The thickness of a film with (11-20) faces at which HfAlN2F (P-6m2) attains a given band gap

The thickness of a film with (11-20) faces is sought at which HfAlN2F (P-6m2) has a band gap of 0.218 eV, within 0.020 eV, using calculations with PBE in VASP 6.6.1. No settings other than 6.6, 8.3, 10 and 11.6 Å were accessible to the calculations.

A first calculation at 11.6 Å gives 0.580 eV. The value from the first run, made at an extreme setting, exceeds the target. With the search thus confined to one side, 10 Å follows and gives 0.492 eV. The last step went the right way but not far enough, so the next run is at 8.3 Å. It gives 0.491 eV. The direction was right but the step too small, so 6.6 Å is tried next, giving 0.222 eV. This is close enough to the target, and four runs suffice.